We searched 14 crystals of space group Pm for a shear modulus of 156.8 GPa (within 3.0 GPa). The shear modulus of each candidate was computed in turn with PET-OMat-S in UPET 0.3.1. We start from the volume per atom values of the candidates, which earlier calculations have already provided.

| candidate | volume per atom (Å³) |
|---|---|
| ZrNiPt2Ge4 | 17.083 |
| Pd5Pt3Si4Ge4 | 15.973 |
| CeYZn2Cu2P4 | 18.221 |
| Al4Ga4AsN7 | 12.413 |
| PtRu3Si3Ge | 14.327 |
| AlIn7Sb2P6 | 27.958 |
| Zr2HfTiSi4 | 16.935 |
| ZnAl2FeNi2 | 11.940 |
| Al3In9S14 | 22.719 |
| HfTa2W3C6 | 11.051 |
| Be2Ge2AsP3 | 18.441 |
| HfNiPt2Si4 | 15.499 |
| Al4Ni3Pt | 12.987 |
| Ti2PtWSi4 | 15.009 |

Earlier work on crystals of space group Pm shows that their volume per atom and shear modulus mostly move in opposite directions: a larger volume per atom tends to mean a lower shear modulus. This informs our choice.

Calculating Pd5Pt3Si4Ge4 first, we find a shear modulus of 51.2 GPa. Being below the target, this calls for a candidate with a smaller volume per atom. HfTa2W3C6, at 11.051 Å³, gives 157.7 GPa. This is within the tolerance of the target value, so this crystal is the one we were looking for, found after two runs.